This section describes a search for the biaxial strain in the (100) plane that brings the strain normal to the plane of Al3Co2CuW2 (Pmmm) to -2.2 %, with a tolerance of 0.2 %. All runs use PBE in VASP. Only the settings -1.5, -0.75, +0.75 and +1.5 % are available for runs.

At -0.75 %, a value of 1.1 % is obtained in the first run. So far the result is too high. It is known that a crystal that is stretched in a plane usually gets thinner across it. The search is therefore moved to +0.75 %, and -1.1 % is obtained. From a linear estimate based on the last two results, the target is expected near +1.50 %. The closest setting that can be used is +1.5 %, where -2.2 % is obtained. This result is accepted as within the tolerance, and the search is concluded.

For reference, all runs are tabulated below in order of execution.

```
strain (%)  normal strain (%)
-0.75                     1.1
0.75                     -1.1
1.5                      -2.2
```